Searching among crystals of three elements for a target band gap

Which of 11 crystals of three elements has a band gap of 2.61 eV, within 0.20 eV? The band gap is calculated for one candidate at a time with PBEsol+D3(BJ) in the unnamed plane-wave code. The table below lists the volume per atom of the candidates, as obtained in earlier calculations.

\begin{tabular}{lrr}
\hline
candidate & structure & volume per atom (Å³) \\
\hline
Hg4TeS3 & P-43m & 26.64 \\
AlInO3 & R32 & 10.41 \\
AlAgO2 & P6\_3/mmc & 10.72 \\
Mg2TiO4 & spinel & 10.29 \\
Mg2Al2Se5 & P-3m1 & 22.01 \\
AlAgS2 & I-42d & 20.09 \\
W2SeS3 & C2/m & 17.08 \\
HfTiSi2 & P2\_1/m & 15.13 \\
Hg2TeS & P-4m2 & 28.74 \\
Mg2SiO4 & spinel & 9.24 \\
Mg2ZnO3 & P-3m1 & 9.24 \\
\hline
\end{tabular}

The choice of the next candidate follows a tendency seen in earlier results for crystals of three elements, where a larger volume per atom mostly goes with a smaller band gap.

Starting with Mg2ZnO3, we obtain a band gap of 3.24 eV. Because this is too high, the search moves to AlAgO2, a crystal with a larger volume per atom of 10.72 Å³. Its result is 1.61 eV. The last two results define a straight line that reaches the target at a volume per atom of about 9.81 Å³. The nearest candidate still available is Mg2TiO4, with 10.29 Å³, and its result is 4.59 eV. Since the result is too high, the next candidate should have a larger volume per atom. We choose AlInO3, with 10.41 Å³, and obtain 2.61 eV. This value agrees with the target of 2.61 eV within the tolerance, so this crystal is the one looked for.